**The ionisation energy of films that contain sulfur and the closest match to a target**

The task is to find, among 11 films that contain sulfur, one with an ionisation energy of 7.6 eV within 0.1 eV. Candidates are calculated one by one with HSE06@PBE in GPAW 26.7.0. All structures come from an earlier relaxation with PBEsol.

The following table lists the band gap for every candidate, taken from earlier calculations.

\begin{tabular}{lrrr}
\hline
candidate & crystal structure & film & band gap (eV) \\
\hline
Cd3TeSeS(010) & Cm & 4.3 Å & 2.82 \\
Hf2SO3(001) & – & 10 Å, S at the surface & 4.02 \\
MgCdSeS(11-20) & P3m1 & 12.5 Å & 3.08 \\
Pb6SeS5(010) & C2/m & 12.6 Å & 1.44 \\
LiInS2(11-20) & – & 8 Å, S at the surface & 3.49 \\
SnSeS(110) & – & 8 Å, S at the surface & 1.48 \\
TaAgS3(001) & Pnma & 6.1 Å & 1.59 \\
Zn3Te2S(11-20) & P3m1 & 8.3 Å & 2.71 \\
PbS(001) & rock salt & 8.9 Å & 1.40 \\
CdPbSeS(11-20) & R3m & 6.0 Å & 2.10 \\
HfSnS4(110) & Imma & 5.1 Å & 2.12 \\
\hline
\end{tabular}

For films that contain sulfur, earlier results link a larger band gap to a higher ionisation energy in most cases. The choice of the next candidate follows this trend. Starting with SnSeS(110), the result is 6.3 eV. This is too low, so the next candidate has a larger band gap: Zn3Te2S(11-20), at 2.71 eV. It gives 5.9 eV. This goes against the rule of thumb: the value for Zn3Te2S(11-20) lies further from the target. Other factors besides the band gap play a part. Since the value lies below the target, Hf2SO3(001) is chosen next for its larger band gap of 4.02 eV. It yields 7.6 eV. The result lies within the tolerance, so this crystal is the one sought. The search took three runs.